A crystal with a band gap of 0.83 eV, within 0.03 eV, was searched for among 11 crystals of space group Cm. To this end, the band gap was computed with Quantum ESPRESSO, using PBEsol, for one candidate at a time.

The following table lists the candidates together with their formation energy, taken from earlier calculations.

```
candidate     formation energy (eV/atom)
GaIn4BN6                         −0.2280
CsRbK2Se6                        −0.8014
Al3InSbAs3                       −0.2928
FeNiB2                           −0.4002
Cu4SiSnTe6                       −0.0417
Cd5PbTeSe3S2                     −0.4708
ZnHg3S4                          −0.3181
Ga4In2Sb3N3                       0.0347
Sc3AlGa2N6                       −1.2927
Ga6As5P                          −0.3257
Sc4AlGa2InN8                     −1.1980
```

The choice of the next candidate was based on earlier results for crystals of space group Cm, according to which a higher formation energy is mostly accompanied by a smaller band gap.

A value of 0.63 eV was obtained for the first candidate, Ga6As5P.

As the value was too low, Cd5PbTeSe3S2 was taken next because of its lower formation energy of −0.4708 eV/atom. A value of 0.64 eV was obtained.

This result is too low, so a crystal with a lower formation energy was chosen next: CsRbK2Se6, whose formation energy is −0.8014 eV/atom. It gave 0.68 eV.

Since the value fell short of the target, Sc4AlGa2InN8, with a lower formation energy of −1.1980 eV/atom, was calculated next, yielding 0.84 eV.

Agreement within the tolerance was thereby obtained, and the search among the crystals was ended after four runs.